Tuning the mean nearest-neighbour distance of Si3GeO8 (Pmmm) by changing the pressure

Using PET-OMAD-S in UPET, we will search for the pressure at which the mean nearest-neighbour distance of Si3GeO8 (Pmmm) comes to 1.777 Å, allowing a deviation of 0.001 Å. Before you choose, check which settings are available. The calculations exist only for 0, 5, 10 and 15 GPa.

At 0 GPa, the first run comes out at 1.786 Å.
So far the value is too high. Since pressure usually brings the atoms closer together, the next setting should lie on the side this points to, so we try 5 GPa. It gives 1.777 Å.
This result is close enough to the target of 1.777 Å, and the search stops here after two runs.